Finding the biaxial strain in the (0001) plane that gives GeSnTeSe (R3m) a chosen density

The aim is to find the biaxial strain in the (0001) plane for which GeSnTeSe (R3m) has a density of 6.163 g/cm³, with a tolerance of 0.020 g/cm³. Each run is a calculation with PBEsol in Quantum ESPRESSO. Calculations are available only at the following settings: -3, -1.5, 0, +1.5 and +3 %.

A first calculation at 0 % yields 6.284 g/cm³.
The value so far is too high. Since stretching a crystal usually lowers its density, the next run moves to +3 %, which gives 6.112 g/cm³.
Drawing a straight line through the last two results, we expect the target at about +2.1 %. The run at +1.5 %, the nearest setting we can use, gives 6.196 g/cm³.
The target of 6.163 g/cm³ lies between the results for +1.5 % and +3 %, two neighbouring settings, and neither comes close enough. The best available is +1.5 % at 6.196 g/cm³. Interpolating linearly between them puts the target at roughly +2.1 %.